The question was which of these 12 crystals with the spinel structure that contain oxygen reaches a lattice parameter a of 8.60 Å, give or take 0.04 Å. I worked through them one by one with r2SCAN in the unnamed plane-wave code.

For guidance I used the known mean atomic mass of each candidate, given in this table.

| candidate | mean atomic mass (u) |
|---|---|
| Cu2SnO4 | 44 |
| AlCo2O4 | 30 |
| AlPt2O4 | 69 |
| ZnCr2O4 | 33 |
| Mg2SnO4 | 33 |
| Fe2CoO4 | 34 |
| Sc2ZnO4 | 31 |
| MgCo2O4 | 29 |
| In2NiO4 | 50 |
| In2CuO4 | 51 |
| LiCo2O4 | 27 |
| Co2NiO4 | 34 |

Among crystals with the spinel structure that contain oxygen, a higher mean atomic mass has mostly gone with a larger lattice parameter a in earlier results. I let that steer which candidate to try.

The first crystal I calculated was ZnCr2O4, which gave 8.33 Å. That was too low. I tried Cu2SnO4 next, with a mean atomic mass of 44 u, which is higher, and found 8.58 Å. So this one fits, and I did not need to look further.